**Search among crystals that contain aluminium for a chosen effective hole mass**

This entry searches 9 crystals that contain aluminium for an effective hole mass of 0.46 mₑ, within 0.05 mₑ. Each candidate is calculated in turn with WC in FLEUR. r2SCAN was used for the preceding structure relaxation. Below is the band gap for every candidate. These values were calculated earlier.

```
candidate,structure,band gap (eV)
AlAuS2,P6_3/mmc,1.464
LaYAl2O6,P-3m1,3.436
Sc2AlN3,Immm,0.414
Sr2AlSbO6,Fm-3m,2.279
LaLuAl2O6,P-3m1,3.242
TiAl2Ru,F-43m,0.463
AlP,wurtzite,1.837
CaAl2C2,P-3m1,0.742
BeAl2C2,P-3m1,1.039
```

Within crystals that contain aluminium, the effective hole mass is mostly larger where the band gap is larger. Earlier results show this trend. It guides which candidate comes next. The search starts with BeAl2C2. The result is 0.52 mₑ. Above the target. The search turns to CaAl2C2, whose band gap is 0.742 eV, a smaller value. Its result is 0.47 mₑ. That is close enough to 0.46 mₑ. This crystal is the one looked for.